The question is at which pressure the lattice parameter c of GeBi2Te2Se2 (R-3m) reaches 39.52 Å, within 0.01 Å. We answer it with MS-B86bl calculations in VASP 6.6.1. Any run has to use one of 0, 2, 4 and 6 GPa. Settings in between are not available.

The first calculation is at 0 GPa, and it gives 39.29 Å. The first run used a setting at the end of the range. Its result was too low. Only settings on one side remain. The next run uses 2 GPa. It gives 39.43 Å. A linear estimate through the last two runs points to about 3.3 GPa. We run the nearest setting, 4 GPa, and obtain 39.48 Å. Drawing a line through the last two points puts the target near 5.6 GPa. We take 6 GPa, the closest option, and get 39.55 Å. So the search ends without a match. 4 GPa and 6 GPa are adjacent settings that bracket 39.52 Å, but neither is close enough. Of the two, 6 GPa is closer, giving 39.55 Å. A linear estimate puts the crossing at about 5.1 GPa.